Search among 14 crystals that contain silicon for one with a bulk modulus of 277 GPa, with a tolerance of 6 GPa. The bulk modulus of each candidate is calculated in turn, with LDA in the unnamed code.

Previous calculations give these formation energies for the candidates.

```
candidate   structure  formation energy (eV/atom)
CoNi2RuSi8       P2/m                       -0.50
WSiGe            Cmmm                       -0.21
Si3SnC4         P-43m                        0.07
ZrTi2VSi4        Pmmm                       -0.53
TiTaSi2          Cmmm                       -0.45
SiGe2SnO8        Cmm2                       -2.22
NiPdSi2        P2_1/m                       -0.60
ZrSi3O8          Cmmm                       -3.10
Co3Ni2Si10       C2/m                       -0.60
TiCoNiSi6        I4mm                       -0.50
Si7Ge7SnC         R3m                        0.15
NiRuSi2          P2_1                       -0.68
Si11C              R3                        0.09
WMoSi4           Cmmm                       -0.52
```

Within crystals that contain silicon, earlier results mostly pair a higher formation energy with a lower bulk modulus. The selection follows this.

First candidate: NiRuSi2, with a bulk modulus of 242 GPa.

With the value too low, SiGe2SnO8 comes next for its lower formation energy of -2.22 eV/atom, and it gives 253 GPa.

Too low. Next is ZrSi3O8, which has a lower formation energy (-3.10 eV/atom), giving 278 GPa.

That matches the target within tolerance, and the search ends with this crystal.